Using PBEsol in Quantum ESPRESSO 7.5, we calculate the minimum optical phonon frequency of 13 crystals of two elements one by one until a value of 109.17 cm⁻¹, within 7.00 cm⁻¹, is found.

We begin from the volume per atom of the candidates, taken from earlier calculations and given in the table that follows.

| candidate | structure | volume per atom (Å³) |
|---|---|---|
| ZrNi2 | cubic Laves | 13.5 |
| PbF2 | P4_12_12 | 17.8 |
| Si7Ge | P-4m2 | 20.3 |
| NaPb3 | Cu3Au type | 28.4 |
| PdAs2 | Pa-3 | 18.0 |
| Al2Pd | P-62m | 14.9 |
| V2Co | antifluorite | 13.7 |
| CuPt | P4/mmm | 13.2 |
| AlPt | P2_13 | 14.4 |
| SrC2 | C2/c | 18.6 |
| Nb3Ir | Pm-3n | 16.7 |
| NbW2 | I4/mmm | 16.2 |
| MoSi2 | I4/mmm | 13.2 |

To guide the choice, we rely on earlier results for crystals of two elements: in these, a larger volume per atom is mostly found together with a lower minimum optical phonon frequency. The search opens with MoSi2, which gives 278.62 cm⁻¹. To bring the value down, the next candidate is Si7Ge, with a larger volume per atom, namely 20.3 Å³. Its result is 99.26 cm⁻¹. A linear estimate based on the last two points places the target at a volume per atom of roughly 19.9 Å³. We therefore calculate SrC2, whose volume per atom of 18.6 Å³ is closest, and obtain 53.77 cm⁻¹. For SrC2 the value has moved the wrong way, although the volume per atom suggested otherwise. This is a reminder that the volume per atom is only a rough guide, and the search continues. Since the value is too low, we choose NbW2, which has a smaller volume per atom of 16.2 Å³. The calculation yields 159.26 cm⁻¹. The linear estimate from the last two results is a volume per atom of about 17.3 Å³. Among the remaining crystals, PbF2, with 17.8 Å³, is nearest, and its value is 37.10 cm⁻¹. If the value changed linearly with the volume per atom, the target would lie at about 16.9 Å³. Of the candidates still open, Nb3Ir (16.7 Å³) is the closest, and it gives 108.86 cm⁻¹. Since the result falls within the tolerance, the search ends with this crystal.